Among 10 films that contain tungsten, I looked for one with a surface energy of 2.406 J/m², within 0.010 J/m², calculating one at a time with EAM in LAMMPS. For each candidate, the mean nearest-neighbour distance is known from previous calculations:

```
candidate       crystal structure    film  mean nearest-neighbour distance (Å)
TiW(100)                     Cmmm   9.4 Å                               2.7619
WMo6(100)                    C2/m   9.0 Å                               2.6723
TaW(010)                     Imma   6.8 Å                               2.7541
TiTa2W3(100)                 P2/m   8.4 Å                               2.6918
WMo(001)                     Imma  17.8 Å                               2.7209
Ti2TaW3(11-20)               P3m1   4.5 Å                               2.7520
WMo4(100)                    C2/m   6.5 Å                               2.6763
W4Mo3(110)                 I4/mmm   4.4 Å                               2.6806
ReW2(001)                    Fmmm   6.6 Å                               2.6787
WMo2(010)                    Cmmm  13.2 Å                               2.7162
```

To choose, I relied on what earlier results show for films that contain tungsten: where the mean nearest-neighbour distance is larger, the surface energy is mostly lower.

1. The first candidate was ReW2(001), and its surface energy came out as 2.498 J/m².
2. Since the result was too high, I moved to a crystal with a larger mean nearest-neighbour distance, TiTa2W3(100) (2.6918 Å), and got 2.806 J/m².
3. Against the rule of thumb, TiTa2W3(100) took the result further from the target, which shows that the mean nearest-neighbour distance isn't all that matters. With the result too high, TaW(010) came next because of its larger mean nearest-neighbour distance (2.7541 Å). It gave 2.269 J/m².
4. To bring the value up, I chose WMo(001), with a smaller mean nearest-neighbour distance of 2.7209 Å, and it gave 2.399 J/m².

That puts it within the tolerance, so I stopped the search with this crystal.